Tuning the volume per atom of MgZrAl2O6 (R32) by pressure

The task is to find the pressure at which the volume per atom of MgZrAl2O6 (R32) reaches 9.27 Å³, within 0.01 Å³. This is determined by calculations with rigid-ion Morse in LAMMPS. Calculations are available only at the following settings: 0, 1.5, 3, 4.5 and 6 GPa.

The first run, at 0 GPa, gives 9.52 Å³. Pressure lowers the volume per atom, and the value so far is too high. The next run accordingly uses 1.5 GPa and yields 9.45 Å³. A straight line through the last two points meets the target at about 5.4 GPa, so the next run is at 6 GPa, the nearest available setting. It gives 9.27 Å³. At 6 GPa, the value of 9.27 Å³ meets the target. No further runs are needed.